The target is a mean nearest-neighbour distance of 2.8951 Å for Bi3Se4 (R-3m). A deviation of up to 0.0008 Å is acceptable. We change the pressure and calculate with r2SCAN+D3(BJ) in VASP 6.6.1. Keep in mind that only a few settings are available. They are 0, 0.5, 1, 1.5 and 2 GPa.

The first run is at 0 GPa. It gives 2.9027 Å. The current value is too high. Here the physics helps, since pressure usually brings the atoms closer together. The next setting is therefore 0.5 GPa. It gives 2.8987 Å.

A straight line through the two latest points crosses the target at roughly 0.95 GPa. So we go to 1 GPa, the nearest setting. This gives 2.8946 Å. That is what we wanted. The target of 2.8951 Å is reached within the tolerance, and the search ends after three runs.